**Finding the right biaxial strain in the (001) plane for a chosen in-plane stress in Co2PdPt (Pmmm)**

At which biaxial strain in the (001) plane does the in-plane stress of Co2PdPt (Pmmm) reach -3.422 GPa, within 0.700 GPa? Calculations with PBEsol in VASP 6.6.1 can answer this. Runs were possible at a fixed set of settings only. These were -1.5, -0.75, +0.75 and +1.5 %.

The first run is at +0.75 %. It gives 3.321 GPa. The current value is too high. Here the physics helps, since more stretching needs more tensile stress. The next setting is therefore -1.5 %. It gives -7.259 GPa.

Fitting a straight line to the last two runs gives about -0.68 %. So the next run is at -0.75 %. It gives -3.529 GPa. The target is reached, and the search ends after three runs.